This part looks for a crystal among 11 crystals of space group P2_1/m whose volume per atom is 16.8 Å³, with a tolerance of 0.2 Å³. Candidates are calculated one after the other with LDA, using VASP 6.6.1. The table below lists the known mean atomic mass for each of the candidates.

| candidate | mean atomic mass (u) |
|---|---|
| GeSn2N4 | 52 |
| Ti2NiCu | 54 |
| V2O5 | 26 |
| TiW | 116 |
| HfTiSi2 | 71 |
| Mg2ZnO3 | 27 |
| Ti2CoCu | 55 |
| TiTaSi4 | 57 |
| Al4CoNi3Si4 | 38 |
| AgBiO2 | 87 |
| Co3NiSi2 | 49 |

For crystals of space group P2_1/m, previous calculations suggest that a higher mean atomic mass usually goes together with a larger volume per atom. The search made use of this trend. The search starts with Al4CoNi3Si4, which gives 13.5 Å³. This is too low, so the next candidate has a higher mean atomic mass: HfTiSi2, with 71 u. It gives 15.4 Å³. The last two results give a straight line. The target lies at a mean atomic mass of about 95 u. Of the candidates left, AgBiO2 is closest (87 u). It gives 16.7 Å³. This result is close enough to the target of 16.8 Å³, so the search ends with this crystal after three runs.